The task is to pick from 8 films with (100) faces that contain nickel the one whose work function comes within 0.09 eV of 2.24 eV. Calculations with r2SCAN in the unnamed plane-wave code are run for one candidate at a time. The table below lists, for each candidate, the mean nearest-neighbour distance obtained in earlier calculations.

```
candidate      crystal structure                     film  mean nearest-neighbour distance (Å)
Ta2Ni3(100)               P4/nmm                    9.4 Å                                 2.50
GaNi7P2(100)              I4/mmm                    5.4 Å                                 2.24
ThNi(100)                   Pnma                    6.9 Å                                 2.69
NiCu5(100)                  C2/m                   12.2 Å                                 2.49
CaZnNiP2(100)              I-4m2                    3.9 Å                                 2.36
NiSi(100)                   Pmmn                   13.3 Å                                 2.30
Th3LaNi4(100)                  –  14 Å, La at the surface                                 2.74
GaNiPdAs(100)             Pmn2_1                    7.0 Å                                 2.36
```

For films with (100) faces that contain nickel, earlier results indicate that mean nearest-neighbour distance and work function mostly run against each other. A larger mean nearest-neighbour distance tends to mean a smaller value of work function, and we let this steer the search.

The search opens with GaNi7P2(100), whose work function is 4.66 eV.

Since the result is too high, we choose ThNi(100), whose mean nearest-neighbour distance of 2.69 Å is larger. The calculation gives 2.61 eV.

This is too high, so we turn to a crystal with a larger mean nearest-neighbour distance: Th3LaNi4(100), whose mean nearest-neighbour distance is 2.74 Å. It gives 2.26 eV.

With this result the search ends, since the crystal matches the target of 2.24 eV.